The question here is at which pressure the minimum direct gap of SrO (rock salt) reaches 6.729 eV, within 0.020 eV. We'll answer it with GLLB-SC calculations in GPAW. The structures themselves were relaxed beforehand with PBEsol. We can only run it at 0, 3, 6, 9 and 12 GPa, so those are the settings to pick from.

Our first run is at 0 GPa, and it comes out at 6.963 eV.

Here the first run already used the outermost setting and landed too high. With only one side left to try, we take 3 GPa, and the result is 6.896 eV.

The last step helped but fell short. Going on to 6 GPa, we get 6.816 eV.

The linear estimate from the last two runs puts the target at about 9.3 GPa. At 9 GPa, the nearest option, we get 6.730 eV.

That lands inside the tolerance around the target of 6.729 eV, so we stop.